The target is a band gap of 3.4 eV, within 0.1 eV, and the candidates are 13 crystals that contain selenium. Calculations with GLLB-SC in GPAW are run for one of them at a time. The geometry of each crystal comes from an earlier relaxation with PBEsol.

The mean atomic mass is already known for each candidate, as listed below.

| candidate | structure | mean atomic mass (u) |
|---|---|---|
| Zn3BeSeS3 | P3m1 | 47.54 |
| Cd5HgTeSe5 | Cm | 107.09 |
| Cd3Se2S | Cm | 87.87 |
| MgHgSnSe2S2 | C2 | 80.81 |
| AlGaCu2Se4 | I-4 | 67.46 |
| Zn2Cd2TeSeS2 | Fmm2 | 78.28 |
| ZrHfSe2O2 | Pmm2 | 76.61 |
| MgZn2SeS2 | Imm2 | 49.69 |
| Zn3Te2Se | C222 | 88.39 |
| Cd6Te5Se | Cm | 115.95 |
| Zn4Se3O | P-43m | 64.30 |
| BeCdSeS | R3m | 58.11 |
| MgHgSe2 | R3m | 95.71 |

Among crystals that contain selenium, a higher mean atomic mass has mostly gone with a smaller band gap in earlier results. We use this to decide which candidate to try. For AlGaCu2Se4, the first candidate, the band gap is 1.7 eV. The result falls short of the target. Next comes Zn3BeSeS3, with a lower mean atomic mass of 47.54 u, and it gives 3.4 eV. This is the crystal we were looking for, and the search ends here.